Which of 11 crystals that contain tin has a mean nearest-neighbour distance of 2.7739 Å, within 0.0300 Å? The mean nearest-neighbour distance is calculated with LDA in SIESTA 5.4.2 for one candidate at a time. Each candidate's mean atomic mass is known in advance and appears in the following table.

| candidate | structure | mean atomic mass (u) |
|---|---|---|
| InNi6Sn | P-6m2 | 73.2 |
| Sn3Pb4Se7 | R-3m | 124.1 |
| CdSnS2 | R-3m | 73.8 |
| GeSn2Se6 | P-31m | 87.1 |
| Ag3Pd3Sn2 | Pm | 110.0 |
| Hf3SnO8 | P3m1 | 65.2 |
| TaSiSnC | P3m1 | 84.9 |
| SnPbPBr | P2/m | 109.2 |
| SnSe | Pnma | 98.8 |
| Re3Sn | Pm-3n | 169.3 |
| HfSnSe3S | P3m1 | 94.4 |

The choice of candidates is guided by earlier results for crystals that contain tin, in which a higher mean atomic mass mostly coincides with a larger mean nearest-neighbour distance.

Starting with InNi6Sn, the mean nearest-neighbour distance is found to be 2.4996 Å. This result is too low, so the next candidate has a higher mean atomic mass: SnSe, with 98.8 u. It gives 2.7725 Å. With this result the search for a crystal matching 2.7739 Å is complete.